### Finding the thickness of a film with (111) faces that gives a target mean nearest-neighbour distance for Be2B (antifluorite)

The aim is the thickness of a film with (111) faces at which Be2B (antifluorite) has a mean nearest-neighbour distance of 1.9479 Å (tolerance 0.0009 Å). Runs were done with PET-OMat-S in UPET 0.3.1. Only 7.9, 10.6, 13.2 and 15.8 Å can be run, and nothing in between.

First run, at 7.9 Å: 1.9378 Å.

Result of the first run is too low, and it was taken at the outermost setting. The search therefore continues on the only side left, with 13.2 Å, giving 1.9529 Å.

The target is bracketed by 7.9 Å and 13.2 Å. At 10.6 Å, between the two, the result is 1.9482 Å.

That is within the tolerance of the target, so the search stops here after three runs.